### Tuning the mean nearest-neighbour distance of Li4NbO4 (I4/m) through the pressure

Using PBEsol in Quantum ESPRESSO, we search for the pressure that gives Li4NbO4 (I4/m) a mean nearest-neighbour distance of 1.92 Å, within 0.01 Å. The choice is limited to 0, 4, 8, 12 and 16 GPa, because runs were possible only at these settings.

A first run at 8 GPa results in 1.86 Å.

Up to this point the value was too low. It is known that pressure usually brings the atoms closer together, so the search moved to 0 GPa and obtained 1.92 Å.

The difference from the target is within the tolerance, and the search was complete after two runs.